### Tuning the lattice parameter c of TaNbCN (Cm) by pressure

The lattice parameter c of TaNbCN (Cm) is to reach 5.186 Å, within 0.002 Å, by a suitable choice of pressure. Calculations with PBE in VASP 6.6.1 find it. Only the settings 0, 1.5, 3, 4.5 and 6 GPa can be used for runs.

Start at 4.5 GPa: the result is 5.177 Å. The value is too low. We know that pressure usually shortens the lattice parameters, so 1.5 GPa is the setting to try, and it yields 5.195 Å. By a straight line through the last two runs, the target lies at about 3.0 GPa. Running 3 GPa, the closest available, yields 5.186 Å. This lies within the tolerance, so the search ends after three runs.